Using MACE 0.3.16 with MACE-MPA-0, we calculate the maximum zone-centre phonon frequency without LO shift of 15 crystals of four elements one at a time, until one reaches 206 cm⁻¹ within 20 cm⁻¹. The table below lists the mean nearest-neighbour distance for each candidate, as known from earlier calculations.

<table>
<tr><th>candidate</th><th>mean nearest-neighbour distance (Å)</th></tr>
<tr><td>Li8TiSnO8 (Amm2)</td><td>1.93</td></tr>
<tr><td>Mg2AlCuS4 (I-42m)</td><td>2.34</td></tr>
<tr><td>AlSbAsP (Cm)</td><td>2.48</td></tr>
<tr><td>Ag2GePbSe4 (I-4)</td><td>2.56</td></tr>
<tr><td>Al4CoPtRh2 (P4/mmm)</td><td>2.56</td></tr>
<tr><td>TiNbV2O8 (Cmmm)</td><td>1.99</td></tr>
<tr><td>CaLaScO4 (I4mm)</td><td>2.12</td></tr>
<tr><td>LaTi2BiO6 (R32)</td><td>2.11</td></tr>
<tr><td>CoAgPtRu (Pmmm)</td><td>2.71</td></tr>
<tr><td>KTi2BiSe6 (P4/mmm)</td><td>2.70</td></tr>
<tr><td>HfV2Si3C6 (P31m)</td><td>1.92</td></tr>
<tr><td>HfGeSn2O8 (Cmm2)</td><td>1.99</td></tr>
<tr><td>TaNbWC3 (Imm2)</td><td>2.20</td></tr>
<tr><td>Li5HfAs2N (P4/mmm)</td><td>2.24</td></tr>
<tr><td>LuScTa2O8 (I-4)</td><td>1.96</td></tr>
</table>

Earlier results for crystals of four elements show that those with a larger mean nearest-neighbour distance mostly have a lower maximum zone-centre phonon frequency without LO shift. This guides the choice of candidates.

Starting from TiNbV2O8, the calculated maximum zone-centre phonon frequency without LO shift is 674 cm⁻¹. Too high. Moving to a larger mean nearest-neighbour distance, we try KTi2BiSe6 (2.70 Å) and get 231 cm⁻¹. Above target, so we choose a larger mean nearest-neighbour distance. CoAgPtRu (2.71 Å) gives 209 cm⁻¹. This crystal is the one sought, so the search ends after three runs.